To find out at which biaxial strain in the (11-20) plane the Debye temperature of GeTe (R3m) equals 233.93 K to within 2.00 K, a series of PBEsol calculations was run in Quantum ESPRESSO 7.5. Only the settings 0, +1, +2 and +3 % were available for the runs.

Starting at 0 %, the calculation returns 254.18 K. Run one used an end setting and came out too high. That leaves settings on one side only. Next is +2 %, which gives 233.44 K. Since this result lies within the tolerance, the search was complete after two runs. If one interpolates between the runs, the value of exactly 233.93 K would lie at about +1.95 %.